Search over number of layers for a target band gap of GaSe (P6_3mc)

The number of layers is sought at which the band gap of GaSe (P6_3mc) comes to 1.81 eV, to within 0.05 eV. Runs use HSE06@PBE with GPAW. Structures used here come from an earlier relaxation with PBE+D3(BJ). The answer is limited to the computed settings, which are 1, 2, 3 and 4 layers.

The first run, at 2 layers, gives 2.20 eV.

Since the result exceeds the target and a single run cannot show the direction, 4 layers is tried next. The result is 1.80 eV.

This value is close enough to 1.81 eV, so no further runs are needed. Total: two runs.